The question for CrTe (NiAs type) is which biaxial strain in the (0001) plane gives a mean nearest-neighbour distance of 2.7370 Å within 0.0020 Å. Runs with PBEsol in VASP settle it. Only the settings -3, -2, -1 and 0 % can be computed, and the search is restricted to them.

The first run, at 0 %, gives 2.7611 Å. The value so far is too high. Since stretching a crystal usually moves its atoms apart, the next run moves to -1 %. It gives 2.7495 Å. Drawing a straight line through the last two points gives about -2.1 %. The nearest setting we can use, -2 %, yields 2.7379 Å. The result is close enough to 2.7370 Å, and no further runs are needed.

Table of runs to date, in the order performed:

<table>
<tr><th>strain (%)</th><th>mean nearest-neighbour distance (Å)</th></tr>
<tr><td>0</td><td>2.7611</td></tr>
<tr><td>-1</td><td>2.7495</td></tr>
<tr><td>-2</td><td>2.7379</td></tr>
</table>